Search among crystals that contain lead for a chosen minimum direct gap

Which of 10 crystals that contain lead has a minimum direct gap of 2.20 eV, within 0.07 eV? The minimum direct gap is calculated for one candidate at a time with LAK in VASP. Structures were relaxed beforehand with PBEsol.

The mean atomic mass of each candidate is already known and listed below.

| candidate | structure | mean atomic mass (u) |
|---|---|---|
| CsPbI3 | cubic perovskite | 144.16 |
| Pb2SeS | P4/mmm | 131.36 |
| CsPbF3 | cubic perovskite | 79.42 |
| PbTiO3 | cubic perovskite | 60.61 |
| CsPbCl3 | cubic perovskite | 89.29 |
| BaZr2PbO6 | Pmm2 | 62.30 |
| La2SnPbO6 | R-3 | 69.97 |
| CaZr2PbO6 | P4/mmm | 52.57 |
| CsPbBr3 | cubic perovskite | 115.96 |
| Ti2SnPb3O9 | Cmmm | 65.34 |

Within crystals that contain lead, the minimum direct gap is mostly smaller where the mean atomic mass is higher. Earlier results show this trend. It guides which candidate comes next.

The first candidate is Pb2SeS. Its minimum direct gap comes out at 0.77 eV. The result is below the target. The next candidate should have a lower mean atomic mass. CsPbCl3, at 89.29 u, gives 2.64 eV. This is too high. A crystal with a higher mean atomic mass is next: CsPbBr3, with 115.96 u. It gives 2.22 eV. That is close enough to 2.20 eV. This crystal is the one looked for.